Among 10 crystals that contain selenium, we look for one whose band gap equals 1.7 eV, within 0.1 eV, calculating one candidate after another with LDA in FLEUR MaX-R8.1. Before these calculations, we relax all crystal structures with r2SCAN. For all candidates, the mean atomic mass is available beforehand, as listed below.

```
candidate           mean atomic mass (u)
AlAgHg2Se4 (I-42m)                   106
MgSe (wurtzite)                       52
Ge4Te3Se (C2/m)                       94
Sn4TeSe2S (Pmmm)                      99
Ba3GeSe4 (P4/mmm)                    100
ZnAlAsSe (R3m)                        62
MoSe2 (rutile)                        85
Hg2SnTe2Se (P-3m1)                   142
Cd4TeSe3 (P3m1)                      102
CaMgSe2 (C2/m)                        56
```

For crystals that contain selenium, earlier results indicate that the mean atomic mass and the band gap mostly move in opposite directions. The search therefore picks candidates by their mean atomic mass.

A calculation on Cd4TeSe3 opens the search and returns 0.0 eV.

This is too low, so the next candidate has a lower mean atomic mass: MgSe, at 52 u. It gives 2.4 eV.

We next calculate ZnAlAsSe, whose mean atomic mass of 62 u lies nearest to the estimate of about 67 u from a straight line through the last two results. It gives 1.2 eV.

A linear estimate from the last two results points to a mean atomic mass near 58 u. The closest remaining candidate is CaMgSe2, at 56 u, and it yields 1.9 eV.

This concludes the search with no crystal found. The data collected so far, together with the rule that steers the search, require mean atomic mass between 56 u and 62 u for a crystal at 1.7 eV. None of the remaining candidates meets this condition. The closest case is that of CaMgSe2, at 1.9 eV, and the search stops after four runs.